Candidates from 9 crystals of space group Pnma are calculated one by one with optB88-vdW in SIESTA 5.4.2 until one has a minimum direct gap of 5.56 eV within 0.20 eV.

From earlier calculations, the candidates have the following volumes per atom.

| candidate | volume per atom (Å³) |
|---|---|
| SnICl | 30.155 |
| BaF2 | 18.024 |
| CdF2 | 12.418 |
| PbF2 | 16.174 |
| YAlO3 | 10.471 |
| CaF2 | 12.515 |
| GeICl | 29.278 |
| BaH2 | 18.454 |
| PbICl | 30.402 |

Among crystals of space group Pnma, a larger volume per atom has mostly gone with a smaller minimum direct gap in earlier results. The choice is guided by this.

1. First, CdF2 is calculated, giving 2.87 eV.
2. Since the result is too low, we turn to a smaller volume per atom and take YAlO3 (10.471 Å³). It gives 5.65 eV.

This is the crystal sought, and the search ends.